### Dependence of the density of Li5HfP3 (C2/c) on the biaxial strain in the (001) plane and search for a target value

Runs at different values of the biaxial strain in the (001) plane were performed with PBE in GPAW in order to bring the density of Li5HfP3 (C2/c) to 3.21 g/cm³, within 0.01 g/cm³. Runs can be carried out at -2.4, -1.6, -0.8 and 0 % and at no other settings.

At 0 %, a value of 3.17 g/cm³ is obtained. It is known that stretching a crystal usually lowers its density. With the value so far too low, −1.6 % was therefore calculated next, giving 3.25 g/cm³. The straight line through the two latest values crosses the target at roughly −0.80 %. Accordingly, −0.8 % is chosen as the nearest available setting, and 3.21 g/cm³ is obtained. This is within the tolerance of the target, 3.21 g/cm³, and the search was ended after three runs.